Calculations at the PET-OMat-S level in UPET were used to locate the strain along [0001] under uniaxial stress at which Ta2Co9Mo (R-3m) attains a uniaxial stress of 5.778 GPa, to within 0.600 GPa. Runs can be carried out only at -1.6, -0.8, +0.8 and +1.6 %, with no intermediate settings.

We began at +0.8 %, which yields 2.917 GPa.

So far the value is too low. It is known that more stretching needs more tensile stress, and the search therefore continues with +1.6 %, for which we obtain 5.675 GPa.

The result lies close enough to 5.778 GPa to fall within the tolerance, and no further runs are needed.